Calculations with PET-MAD-S 1.6 in UPET determine which biaxial strain in the (001) plane brings the strain normal to the plane of GaIn3P4 (Amm2) to 0.812 %, within 0.200 %. The available settings are restricted to -1.5, -0.75, +0.75 and +1.5 %.

The first run, at +1.5 %, gives -1.644 %.

With the result too low, the search turns to the side indicated by physics: a crystal that is stretched in a plane usually gets thinner across it. Accordingly, -0.75 % is run next and returns 0.809 %. This is within the tolerance of the target, and the search stops after two runs.